## The hunt through crystals that contain selenium for a given band gap

To find which of 10 crystals that contain selenium reaches a band gap of 1.570 eV, to within 0.100 eV, the candidates go through PBEsol calculations in the unnamed code one at a time. For each candidate, the table below gives its mean atomic mass, which is known beforehand.

| candidate | mean atomic mass (u) |
|---|---|
| MgCd2HgSe4 (I-42m) | 96 |
| Mg6SeS5 (P-62m) | 32 |
| Ga2CuAgTe2SeS (P1) | 85 |
| NaBiSe2 (R-3m) | 97 |
| Li8Se3SO16 (P1) | 21 |
| MgZn3SeS3 (P3m1) | 49 |
| Hg2SeS (I-42d) | 128 |
| GeSnSe4 (I-4) | 85 |
| NbPSe (Immm) | 68 |
| FeSe2 (Pa-3) | 71 |

Among crystals that contain selenium, a higher mean atomic mass has mostly gone with a smaller band gap in earlier results, and the search uses this to pick candidates.

1. For NbPSe, the first candidate, the result is 0.000 eV.
2. The value is below the target, so the next choice is Mg6SeS5, with a lower mean atomic mass of 32 u, and it gives 3.140 eV.
3. If the last two results are joined by a straight line, the target falls at a mean atomic mass of roughly 50 u. Of the remaining crystals, MgZn3SeS3 (49 u) is nearest, and it yields 1.608 eV.

That matches the target of 1.570 eV within the tolerance, so the search ends with this crystal.